We are given 12 crystals of space group Amm2 and need one with a band gap of 4.668 eV, to within 0.200 eV. Candidates are calculated one by one using LDA in VASP.

Before starting, we collect the mean nearest-neighbour distance of each candidate from earlier calculations in a table.

| candidate | mean nearest-neighbour distance (Å) |
|---|---|
| TaNb2PbO6 | 2.0502 |
| ZrSiO4 | 1.6961 |
| Li8SiGeO8 | 1.7964 |
| TaNbAg2O6 | 1.9477 |
| VInPb2O6 | 1.9488 |
| BaSrZn2S2O2 | 2.2287 |
| PdPt5Ge3 | 2.4792 |
| Cu3Au3Sn2 | 2.6232 |
| Sr3ZrHfTiO9 | 2.1010 |
| CaSnO3 | 2.0572 |
| TiNbMoN3 | 2.1432 |
| Ba2HfTiO6 | 2.1129 |

Among crystals of space group Amm2, earlier results show that the band gap is mostly smaller where the mean nearest-neighbour distance is larger. This rule guides the search. We begin with TaNb2PbO6 and obtain 0.000 eV. To bring the value up, the next candidate has a smaller mean nearest-neighbour distance: ZrSiO4 (1.6961 Å). It returns 4.783 eV. This is the crystal we were looking for, so the search ends.